**Adjusting the share of Mg replaced by Cd to obtain a chosen lattice parameter a for MgTe (R3m)**

The question addressed by these PBEsol+D3(BJ) calculations in SIESTA 5.4.2 is at which share of Mg replaced by Cd the lattice parameter a of MgTe (R3m) equals 7.8671 Å, within a tolerance of 0.0010 Å. Runs can be performed at 0, 16.7, 66.7, 83.3 and 100 %, and at no settings in between.

The first run, at 0 %, gives 7.8548 Å. The opening run sat at one end of the available settings, and the value it produced was too low. The remaining candidates all lie on one side, so 16.7 % comes next. Its result is 7.8558 Å. The direction was correct, but the step fell short. Continuing to 66.7 % gives 7.8664 Å. The value is close enough to the target, and the search ends after three runs.